Among 13 crystals that contain titanium, the search looks for one with a band gap of 5.720 eV, within 0.200 eV. Each candidate is calculated separately with HSE06+D3(BJ) in the unnamed code. These calculations start from structures relaxed with another method, PBE. For all candidates, the mean atomic mass is known beforehand:

| candidate | structure | mean atomic mass (u) |
|---|---|---|
| TiSiC2 | Cm | 24.99 |
| TiTaN2 | P-6m2 | 64.21 |
| Zr3TiO8 | Pmm2 | 37.46 |
| TiSiO4 | Pmma | 23.32 |
| BaTiO3 | Amm2 | 46.64 |
| Hf3TiS8 | Pmm2 | 69.98 |
| TiTaN2 | Imm2 | 64.21 |
| BaCaTi2O6 | P4/mmm | 36.91 |
| Ti2Si3C5 | P3m1 | 24.00 |
| Hf3TiO8 | Pmm2 | 59.28 |
| TiSiO4 | F-43m | 23.32 |
| Ti2Sn3O10 | Cmmm | 40.79 |
| Hf3TiSe8 | Pmm2 | 101.26 |

The choice of candidate follows a trend from earlier results for crystals that contain titanium: where the mean atomic mass is higher, the band gap is mostly smaller.

Calculation of Hf3TiS8 comes first and gives 1.680 eV.

Too low. The next candidate, TiSiO4 (F-43m), has a lower mean atomic mass of 23.32 u and gives 5.746 eV.

This crystal is the one that was looked for, and the search ends after two runs.